Finding the pressure that gives MgZnGeSnO6 (R3) a chosen lattice parameter c

What pressure gives MgZnGeSnO6 (R3) a lattice parameter c of 13.6879 Å, within 0.0100 Å? PBEsol calculations in VASP 6.6.1 provide the answer. Calculations are available only at 0, 2, 4 and 6 GPa.

At 0 GPa, the first run gives 13.8929 Å. The value so far is too high. Since pressure usually shortens the lattice parameters, the next setting is 4 GPa, which gives 13.7316 Å. Through the last two results, a straight line meets the target at about 5.1 GPa, so the next run is at 6 GPa. It gives 13.6573 Å. No setting meets the target of 13.6879 Å. It lies between the results for 4 GPa and 6 GPa, and the closer of these is 6 GPa with 13.6573 Å. Linear interpolation places the target near 5.2 GPa.